Calculations with PBE in Quantum ESPRESSO are used to find the share of Te replaced by Se at which the mean nearest-neighbour distance of CdTe (wurtzite) comes to 2.7210 Å, allowing a deviation of 0.0090 Å. Calculations can be performed only at the following settings: 0, 25, 62.5, 87.5 and 100 %.

At 25 %, the starting point, the result is 2.7587 Å. The result lies above the target. To establish which way to move, a second run is made at 87.5 %, yielding 2.6939 Å. Drawing a straight line through the two most recent results, one expects the target at roughly 61 %. At 62.5 %, the nearest setting to this, the value is 2.7194 Å. The result is thus close enough to the target, and the search is complete after three runs.